The aim is to find, among 16 crystals that contain indium, one with a Young's modulus of 107 GPa ± 7 GPa. Candidates are calculated one by one with PET-OMat-S in UPET 0.3.1. For each candidate, the mean nearest-neighbour distance from earlier calculations is shown in the table.

| candidate | mean nearest-neighbour distance (Å) |
|---|---|
| GaInSb2 (P3m1) | 2.747 |
| Ga2InN3 (P-3m1) | 2.188 |
| In5As2P3 (Imm2) | 2.599 |
| AlIn4Sb2As3 (Cm) | 2.648 |
| In4SbAs3 (Pmm2) | 2.705 |
| TiZnIn2N4 (P-6m2) | 2.071 |
| LuIn3C3 (P6_3/mmc) | 2.318 |
| Al2GaIn2P5 (Cm) | 2.418 |
| Li3InCo2O6 (C2/m) | 1.989 |
| VInC2 (R3m) | 1.960 |
| AlGa4In3N8 (Pm) | 1.985 |
| GaInN2 (P3m1) | 2.029 |
| Na3In (Fm-3m) | 3.398 |
| AlGaIn2N4 (P-42m) | 1.998 |
| AlGa4InN6 (Cm) | 1.959 |
| Al6InSb7 (R3m) | 2.705 |

Among crystals that contain indium, earlier results link a larger mean nearest-neighbour distance to a lower Young's modulus in most cases. We use this to choose. First candidate: Na3In. Result: 12 GPa. Too low. Next is GaInSb2, whose mean nearest-neighbour distance is smaller at 2.747 Å. The result is 53 GPa. The value is below the target, so we pick a smaller mean nearest-neighbour distance. Al2GaIn2P5 has 2.418 Å and gives 102 GPa. This is the crystal sought. The search ends after three runs.